This section finds the pressure at which the mean nearest-neighbour distance of HfSi2N4 (Cc) comes to 1.7588 Å, within 0.0005 Å, using calculations with SevenNet-0+D3(BJ) in SevenNet 0.13.0. Calculations are available only at 0, 2, 4 and 6 GPa.

The first run, at 6 GPa, gives 1.7514 Å. The value found up to this point is too low. Pressure usually brings the atoms closer together, so the search moves to 4 GPa, where the result is 1.7548 Å. A linear estimate from the two latest runs gives about 1.6 GPa. Running at 2 GPa, the closest available setting, yields 1.7585 Å. The target is reached within the tolerance, and the search finishes here.